## Thickness of a film with (110) faces required for a chosen minimum direct gap in InSb (zinc blende)

The aim is to find the thickness of a film with (110) faces at which InSb (zinc blende) has a minimum direct gap of 0.367 eV to within 0.050 eV, using LDA in PySCF. The settings open to us are limited to 4.6, 9.1, 13.7 and 18.2 Å.

We started at 9.1 Å, which gives 0.850 eV. The value is above the target. With only one point the direction is unclear, so a second run at 18.2 Å was made, giving 0.401 eV. Close enough to 0.367 eV, so the search is complete.